# The density of InAuO (Cmme) as a function of pressure

Using PBE+D3 in GPAW, we look for the pressure at which InAuO (Cmme) reaches a density of 10.80 g/cm³, allowing a deviation of 0.10 g/cm³. It is worth keeping in mind that the runs are limited to a fixed set of settings, namely 0, 3, 6, 9 and 12 GPa.

A first calculation at 0 GPa yields 8.58 g/cm³. As pressure raises the density, and the present value is too low, the search moves towards 3 GPa. With this setting we obtain 9.44 g/cm³. The linear estimate from the last two runs is about 7.7 GPa. The nearest available setting is 9 GPa, and there the value is 10.41 g/cm³. A straight line through the last two runs reaches the target at about 11.4 GPa. The nearest setting available is 12 GPa, which gives 10.76 g/cm³. This result is close enough to the target of 10.80 g/cm³, and the search stops after four runs.